Target: a lattice parameter a of 5.28 Å (within 0.01 Å) for KLiNb2O6 (R32). The pressure is varied and each setting is calculated with PBEsol in VASP. The answer is limited to the computed settings, which are 0, 4, 8 and 16 GPa.

At 0 GPa, the starting point, the result is 5.48 Å. The current result is too high, and pressure usually shortens the lattice parameters. The search therefore moves to 8 GPa. This gives 5.36 Å. By linear estimate from the last two runs, the target lies near 13.3 GPa. The run at 16 GPa, the closest setting available, gives 5.28 Å. This satisfies the tolerance. No more settings are tried.

All runs described above are listed below in the order in which they were made.

```json
[
  {"pressure (GPa)": 0, "a (Å)": 5.48},
  {"pressure (GPa)": 8, "a (Å)": 5.36},
  {"pressure (GPa)": 16, "a (Å)": 5.28}
]
```